Density of TiNiGe (half-Heusler) as a function of pressure

We search for the pressure that brings the density of TiNiGe (half-Heusler) to 7.078 g/cm³ within 0.030 g/cm³, using PET-OMat-S in UPET 0.3.1. The setup permits calculations at 0, 3, 6 and 12 GPa and at no other settings.

We start at 0 GPa and obtain 6.558 g/cm³. The current result is too low, and pressure raises the density. The search therefore tries 6 GPa next and obtains 6.817 g/cm³. A linear estimate from the last two results points to roughly 12.0 GPa, so the next run goes to 12 GPa, the closest available setting, and returns 7.066 g/cm³. The result lies within the tolerance, which ends the search after three runs.